We are looking for a crystal with a surface energy of 0.76 J/m², within 0.03 J/m², among 14 films with (11-20) faces. The surface energy of each candidate is calculated with r2SCAN in VASP, one by one. The mean nearest-neighbour distance of every candidate is known from previous calculations. Here they are:

| candidate | crystal structure | film | mean nearest-neighbour distance (Å) |
|---|---|---|---|
| ZnCd4Te4Se(11-20) | R3m | 4.5 Å | 2.6573 |
| MgBe2As2(11-20) | P-3m1 | 15.1 Å | 2.3497 |
| CdS(11-20) | wurtzite | 6.2 Å | 2.4881 |
| ScGaN2(11-20) | P3m1 | 6.7 Å | 1.9329 |
| CrCuS2(11-20) | R3m | 6.9 Å | 2.2470 |
| NaCrS2(11-20) | R-3m | 5.3 Å | 2.4102 |
| Ag2O(11-20) | CdI2 type | 7.7 Å | 2.2610 |
| Ge2SnTe2Se(11-20) | P3m1 | 6.3 Å | 2.6419 |
| GaAs(11-20) | wurtzite | 4.1 Å | 2.3883 |
| KInS2(11-20) | R-3m | 5.9 Å | 2.6626 |
| ZnCdTe2(11-20) | P3m1 | 8.8 Å | 2.6558 |
| AlGaInAs3(11-20) | P3m1 | 4.2 Å | 2.4298 |
| AlP(11-20) | NiAs type | 7.2 Å | 2.4453 |
| SiGe2C(11-20) | P3m1 | 3.5 Å | 1.9704 |

Earlier results for films with (11-20) faces offer a useful guide: those with a larger mean nearest-neighbour distance mostly have a lower surface energy.

We start with Ag2O(11-20), which comes out at 1.06 J/m². The result is above the target, so we turn to a crystal with a larger mean nearest-neighbour distance, namely AlP(11-20) (2.4453 Å), which gives 0.57 J/m². The linear estimate from the last two results is a mean nearest-neighbour distance of about 2.3738 Å. That makes GaAs(11-20), with 2.3883 Å, the nearest remaining match, and it gives 0.53 J/m². So GaAs(11-20) went the wrong way. The rule of thumb does not always hold, and the mean nearest-neighbour distance is only part of the picture. Since the value falls short, we look for a smaller mean nearest-neighbour distance and choose MgBe2As2(11-20), with 2.3497 Å. Its result is 0.77 J/m². This crystal fits the target of 0.76 J/m², and the search ends here.